### Finding a crystal with a given minimum direct gap among crystals that contain nitrogen

The search covers 11 crystals that contain nitrogen, with the goal of a minimum direct gap of 3.13 eV within 0.08 eV. One candidate at a time is calculated with PBE0, run in VASP. The geometries of the crystals come from an earlier relaxation with r2SCAN. The table below gives the known mean atomic mass of every candidate.

```
candidate    structure  mean atomic mass (u)
ScAl3Ga4N8          Pm                  32.3
Y3ScGa2N6         C2/m                  44.6
Sc4InN5           Immm                  36.5
YSc2AlN4            Cm                  32.7
ScGa2In3N6        C2/m                  51.1
Mg3Zn3Al4N8         C2                  27.2
GaAl3N4             Cm                  25.8
Sc3InN4         P2_1/m                  38.2
InAlN2          Pca2_1                  42.5
Sc4InN5           I4/m                  36.5
GaIn3N4           R-3m                  58.8
```

In earlier results for crystals that contain nitrogen, candidates with a higher mean atomic mass have mostly had a smaller minimum direct gap. This is used here to narrow the choice.

Starting with ScAl3Ga4N8, we obtain 4.71 eV.

The result lies above the target, so the next choice is Y3ScGa2N6, with a higher mean atomic mass of 44.6 u. This gives 3.13 eV.

This crystal is therefore the one that was looked for, and the search ends here.